Searching among crystals of space group Immm for a wanted formation energy

My aim was to find a crystal among 9 crystals of space group Immm with a formation energy of -0.310 eV/atom, allowing a deviation of 0.060 eV/atom. Each candidate was calculated separately with r2SCAN in VASP.

From earlier calculations, I already knew the mean nearest-neighbour distance of each candidate. These values are listed here:

```
candidate     mean nearest-neighbour distance (Å)
HfTa2C3                                     2.248
GaIn2Te3                                    3.036
AlGaIn2Te3Se                                2.873
SrS2                                        2.425
NiIr2                                       2.609
BaS2                                        2.472
Ga8Pb3                                      2.720
AlRu3                                       2.516
CaS2                                        2.376
```

Since earlier results for crystals of space group Immm show that a larger mean nearest-neighbour distance mostly means a higher formation energy, I used the mean nearest-neighbour distance to decide where to look next.

For SrS2, the first candidate, I got a formation energy of -1.581 eV/atom.

The value was too low. I therefore picked AlGaIn2Te3Se, with a larger mean nearest-neighbour distance of 2.873 Å, and got -0.316 eV/atom.

That meets the target of -0.310 eV/atom within the tolerance, so this is the crystal I wanted, found after two runs.